Minimum direct gap of BeO (wurtzite) as a function of pressure: locating a target value

Using Quantum ESPRESSO with PBEsol, a series of runs is made to locate the pressure at which the minimum direct gap of BeO (wurtzite) matches 8.0 eV to within 0.1 eV. It should be borne in mind that the workflow permits runs at 0, 5, 10 and 20 GPa alone.

Run one is made at 20 GPa and gives 8.4 eV.

Next is 10 GPa, which gives 8.0 eV. It was chosen because the first run, at an extreme of the range, gave a value above the target, so only one side of the range was left to search.

That lies within tolerance of the target of 8.0 eV, and the search stops after two runs.